Goal: find the pressure at which the lattice parameter a of Ti3NbSi2Ge2 (Pmmm) reaches 3.58 Å, within 0.01 Å. Calculations with MACE-MPA-0 in MACE. Runs are possible only at 0, 4, 8 and 16 GPa.

The first calculation, at 0 GPa, returns 3.65 Å.

Current result: too high. Because pressure usually shortens the lattice parameters, 8 GPa is the setting to try next. The run gives 3.58 Å.

Close enough to the target of 3.58 Å. Search finished.